### Adjusting the pressure to reach a target minimum direct gap in Zr2HfO6 (P-3m1)

In this example, the pressure is sought at which the minimum direct gap of Zr2HfO6 (P-3m1) reaches 6.456 eV, within 0.006 eV. The question is answered by calculations with GLLB-SC in GPAW. A different method, PBE, had been used to relax the crystal structures before these calculations were made. Calculations can be run only at the following settings: 0, 2, 4 and 8 GPa.

To begin with, a calculation is made at 0 GPa. It gives 6.342 eV. The search was started at an extreme setting, and the result came out too low. Only one direction is left open. With 2 GPa, the next run yields 6.375 eV. If a straight line is drawn through the last two results, the target is reached at about 6.9 GPa. The run is made at the nearest available setting, 8 GPa, and gives 6.456 eV. This is within the tolerance, so the search is complete.